### Tuning the strain normal to the plane of Cr4AlCuS8 (F-43m) by biaxial strain in the (111) plane

This search looks for the biaxial strain in the (111) plane that gives Cr4AlCuS8 (F-43m) a strain normal to the plane of -1.5 %, within 0.2 %. All runs use PBEsol in VASP. The choice is limited to -2, -1, +1 and +2 %. Runs at other settings are not possible.

Run 1, at -1 %: 0.8 %.

A crystal that is stretched in a plane usually gets thinner across it. The value so far is too high. So +2 % is tried next. It gives -1.6 %.

This lies within the tolerance. The search ends.

An interpolated estimate for exactly -1.5 %: about +1.88 %.